We want the share of Ir replaced by Ag at which YIr (CsCl type) has a mean nearest-neighbour distance of 3.1039 Å. A deviation of up to 0.0090 Å is acceptable. The calculations use PET-OMAD-S in UPET. Runs are available only at 0, 33.3, 66.7 and 100 %.

The starting point is 0 %. There the value is 2.9300 Å. The search starts at the edge of the range of settings. That first value is already too low. So every remaining candidate lies on one side. Next comes 66.7 %. The result is 2.9919 Å. The direction was correct. The step was too short. At 100 %, further along, the value is 3.1010 Å. The result is close enough to 3.1039 Å. The search is complete after three runs.